**Finding a target effective electron mass among crystals of three elements**

Among 11 crystals of three elements, we look for one with an effective electron mass of 0.217 mₑ, within 0.020 mₑ. We calculate candidates one by one with PBEsol in Quantum ESPRESSO 7.5.

Earlier calculations give the band gap of each candidate:

```
candidate  structure  band gap (eV)
CsInO2      P6_3/mmc            2.2
NaLi7O4           Cm            4.3
Cd2As2O7        C2/m            1.6
Ba3MgO4        Pm-3m            0.5
CsKCl2          Cmcm            4.6
PbZrO3          P4mm            2.1
Li4H3Cl        Pm-3m            3.9
ZnCd2F6        P-3m1            2.8
Li4H3I         Pm-3m            3.4
ZrSi5N8           Pm            2.6
Zr3HfS8        I-42m            0.8
```

For crystals of three elements, earlier results link a larger band gap to a larger effective electron mass in most cases. We let this steer the search.

First we calculate Cd2As2O7, which gives an effective electron mass of 0.267 mₑ. Too high. A smaller band gap should help, so we try Zr3HfS8 (0.8 eV) and get 0.218 mₑ. With this crystal the search is complete after two runs, since it is the one we are looking for.